The question here is which share of O replaced by S gives InAgO2 (R-3m) a mean nearest-neighbour distance of 2.0865 Å, within 0.0100 Å, and we settled it with PBEsol calculations in the unnamed code. Calculations are available only at 0, 25, 50, 75 and 100 %, so the answer is limited to these settings.

We started at 100 %, which gives 2.3899 Å. With the first run at an extreme setting giving too high a value, there was only one way to go, and 50 % was run next, giving 2.2722 Å.

The last step helped but did not go far enough, so 25 %, further along, came next and gave 2.1944 Å. That step went the right way but not far enough, so we moved further to 0 %, which gives 2.0906 Å. The target, 2.0865 Å, is thus reached within the tolerance after four runs, and the search ends.